Search among crystals of space group Cm that contain carbon for a target shear modulus

Which of 17 crystals of space group Cm that contain carbon has a shear modulus of 25 GPa, within 4 GPa? Candidates are run in turn with SevenNet-0 in SevenNet.

Earlier calculations give the following values of volume per atom for the candidates.

```json
[
  {"candidate": "Si10GeSn4C", "volume per atom (Å³)": 22.142},
  {"candidate": "Ti6TaVC4", "volume per atom (Å³)": 13.144},
  {"candidate": "Si5C7", "volume per atom (Å³)": 9.671},
  {"candidate": "Si6Ge3C", "volume per atom (Å³)": 19.058},
  {"candidate": "Sc3NiBC3", "volume per atom (Å³)": 11.600},
  {"candidate": "TaSi5Ge3C3", "volume per atom (Å³)": 15.183},
  {"candidate": "Sc3FeBC3", "volume per atom (Å³)": 11.639},
  {"candidate": "Sc3MnBC3", "volume per atom (Å³)": 11.704},
  {"candidate": "Si6Ge3Sn2C", "volume per atom (Å³)": 20.930},
  {"candidate": "ZrTa5Si3C3", "volume per atom (Å³)": 14.379},
  {"candidate": "ZrSiC2", "volume per atom (Å³)": 13.290},
  {"candidate": "Si7Ge4C", "volume per atom (Å³)": 19.418},
  {"candidate": "TaNb2C3", "volume per atom (Å³)": 11.348},
  {"candidate": "NbW2CN2", "volume per atom (Å³)": 10.703},
  {"candidate": "TaNb5C3N3", "volume per atom (Å³)": 11.213},
  {"candidate": "HfTa5Si3C3", "volume per atom (Å³)": 14.281},
  {"candidate": "Hf2Ti3C2N3", "volume per atom (Å³)": 10.771}
]
```

The choice of candidates follows a trend seen earlier for crystals of space group Cm that contain carbon. Where the volume per atom is larger, the shear modulus is mostly lower.

First candidate: ZrSiC2. Calculated shear modulus: 52 GPa. This is too high, so a crystal with a larger volume per atom is next: ZrTa5Si3C3, with 14.379 Å³. It gives 68 GPa. Contrary to the guiding rule, ZrTa5Si3C3 is further from the target. Other factors besides volume per atom are involved, and the search goes on. Since the result is above target, Si6Ge3C is chosen for its larger volume per atom of 19.058 Å³. It gives 36 GPa. Fitting a straight line to the last two results gives a volume per atom near 20.666 Å³. Si6Ge3Sn2C, with 20.930 Å³, is closest among those left and returns 23 GPa. The value agrees with 25 GPa within tolerance, which identifies this crystal as the one being searched for.